Using PBEsol in VASP 6.6.1, we look for the share of Co replaced by Al at which the density of LiCoO2 (R-3m) equals 3.77 g/cm³ to within 0.10 g/cm³. For this question the available settings are 0, 33.3, 66.7 and 100 %. Intermediate values cannot be run.

We start at 33.3 % and obtain 4.57 g/cm³.

This is too high, and one run does not tell us which way to go, so a second run is made at 100 %. It gives 3.40 g/cm³.

A linear estimate from the last two runs puts the target near 79 %. We run at 66.7 %, the closest setting available, and get 3.98 g/cm³.

Neither 66.7 % nor 100 % gives a result within the tolerance, although the target of 3.77 g/cm³ lies between them and they are adjacent among the available settings. The closer of the two is 66.7 %, with 3.98 g/cm³. Drawing a straight line between their results gives an estimate of about 79 % for the target.